Finding the share of Au replaced by Ag that gives CuAu5Sn6 (R-3) its target density

This memo tracks a search: for CuAu5Sn6 (R-3), what share of Au replaced by Ag brings the density to 8.97 g/cm³ within 0.10 g/cm³? Each run uses PET-OMAD-S in UPET. Keep in mind that the calculations can only be done at 0, 20, 60, 80 and 100 %.

Our first run is at 20 %. It comes out at 10.61 g/cm³. Since the result is too high and a single run gives no direction, we add a run at 0 %, which gives 11.16 g/cm³. A linear estimate from the last two points puts the target near 80 %, so we run the closest setting, 80 %, and get 8.93 g/cm³. Good enough: it is inside the tolerance band around 8.97 g/cm³, so no further runs are needed.